# Picking one of the crystals of space group P-6m2 by its density

The target was a density of 9.758 g/cm³, within 0.300 g/cm³, and the candidates were 13 crystals of space group P-6m2. I calculated them one at a time with LDA in the unnamed code. Here is the mean atomic mass for each candidate, which was known beforehand.

```
candidate   mean atomic mass (u)
Al2CdSnO6                     38
AlBAsN                        32
Co2Pd2SiGe                    72
TiSiO4                        23
AgAu2Pt                      174
AlB3As4                       45
ZrReS4                        68
TaMoSe4                       99
NbMoS4                        53
Nb4CN3                        53
Al3Ag                         47
Ga2IN                         70
AlB5N6                        14
```

Earlier results for crystals of space group P-6m2 showed that those with a higher mean atomic mass mostly had a higher density, so I used that to guide the choice. The first candidate was Al2CdSnO6, and its density came out as 5.356 g/cm³. Too low, so I moved to a higher mean atomic mass and tried Co2Pd2SiGe, whose mean atomic mass is 72 u. The result was 9.693 g/cm³. With this crystal inside the tolerance, the search was complete after two runs.